I search for the biaxial strain in the (0001) plane that gives HfReSe2S2 (P-6m2) a mean nearest-neighbour distance of 2.5526 Å (tolerance 0.0020 Å), calculating with PBE+D3(BJ) in VASP 6.6.1. My calculations are restricted to -2.4, -1.2, 0, +1.2 and +2.4 %, so the answer has to come from those runs.

I start at 0 %, which gives 2.5300 Å. Stretching a crystal usually moves its atoms apart. With the current value too low, that points me to +1.2 %, and the run there gives 2.5410 Å. Taking the last two points as a straight line puts the target at roughly +2.5 %, so I go to +2.4 %, the nearest setting. It gives 2.5526 Å. That is within the tolerance, so I stop here after three runs.